**Finding the biaxial strain in the (111) plane that gives BaSnO3 (cubic perovskite) a wanted mean nearest-neighbour distance**

The task: find the biaxial strain in the (111) plane at which BaSnO3 (cubic perovskite) has a mean nearest-neighbour distance of 2.2746 Å, to within 0.0020 Å. Each run is a PBE calculation in Quantum ESPRESSO. The choice is limited to -1.5, 0, +1.5 and +3 %, the only settings at which runs can be made.

Start with −1.5 %: the result is 2.2433 Å. The value is too low. Since stretching a crystal usually moves its atoms apart, the next setting to try is +1.5 %, which gives 2.2755 Å.

That is close enough to 2.2746 Å, so we stop. An interpolation between the runs puts exactly 2.2746 Å at about +1.42 %.